# Choice of biaxial strain in the (001) plane for a target in-plane stress in ZnIn2Se4 (Aem2)

The biaxial strain in the (001) plane at which the in-plane stress of ZnIn2Se4 (Aem2) equals 1.056 GPa, to within 0.100 GPa, is found by calculations in UPET with PET-MAD-S 1.6. Admissible settings: -2.4, -1.2, +1.2 and +2.4 %. No intermediate values can be computed.

At +1.2 %, the first run yields 0.570 GPa. The value so far is too low. Since more stretching needs more tensile stress, the next run uses +2.4 %. It gives 1.077 GPa.

The result lies within the tolerance, and the search stops here, after two runs. Interpolation between the runs gives about +2.35 % for exactly 1.056 GPa.